**Matching a target Debye temperature within crystals that contain tin**

The task is to find, among 8 crystals that contain tin, one with a Debye temperature of 387.93 K to within 9.00 K. I run SevenNet-0 in SevenNet 0.13.0 for one candidate after another.

The candidates and their known mean atomic mass are as follows.

| candidate | structure | mean atomic mass (u) |
|---|---|---|
| GeSn5N8 | Pm | 56 |
| CsLaSn2O6 | P4/mmm | 61 |
| Ba2ZrSnO6 | P4/mmm | 58 |
| HfRuSn2O6 | C2/m | 61 |
| SnSe | rock salt | 99 |
| CaAl2SnO6 | R-3 | 31 |
| LiSn2BiO6 | R3 | 55 |
| SiGeSn2O8 | C2/m | 39 |

In earlier results for crystals that contain tin, the Debye temperature mostly went down when the mean atomic mass went up. This guides the search.

1. First I calculate CaAl2SnO6 and get 543.84 K.
2. That is too high, so I take a crystal with a higher mean atomic mass next: LiSn2BiO6, whose mean atomic mass is 55 u. It gives 387.30 K.

This is the crystal I was looking for, so the search ends here.